## Screening crystals of space group Amm2 by minimum direct gap

The search asks which of 10 crystals of space group Amm2 has a minimum direct gap of 0.594 eV, within 0.100 eV. The minimum direct gap is calculated with PBE in VASP, one candidate at a time.

For each candidate, the volume per atom is already available from earlier calculations and is collected in the table that follows.

| candidate | volume per atom (Å³) |
|---|---|
| Ba3ZrHfSnO9 | 14.9 |
| LaTaPb2O6 | 18.6 |
| Zr2Pb2Se5S | 31.9 |
| SrHf2PbO6 | 14.4 |
| GeSiO3 | 12.2 |
| La3ScO6 | 15.9 |
| KLaSn2O6 | 13.9 |
| TiPbSe3 | 28.1 |
| RbTaO3 | 13.7 |
| Li5PS4Cl2 | 18.9 |

In earlier results for crystals of space group Amm2, a smaller minimum direct gap mostly appears together with a larger volume per atom, and the search used this relation to decide which candidates to calculate. The search starts with Li5PS4Cl2, whose minimum direct gap comes out at 2.812 eV. The result is too high. A crystal with a larger volume per atom is chosen next, namely Zr2Pb2Se5S, with 31.9 Å³, and the calculation gives 0.260 eV. A linear estimate from the last two results suggests a volume per atom of about 30.2 Å³. Among the crystals not yet calculated, TiPbSe3 is the closest, at 28.1 Å³, and its result is 0.661 eV. This crystal is the one that was looked for, and the search stopped here.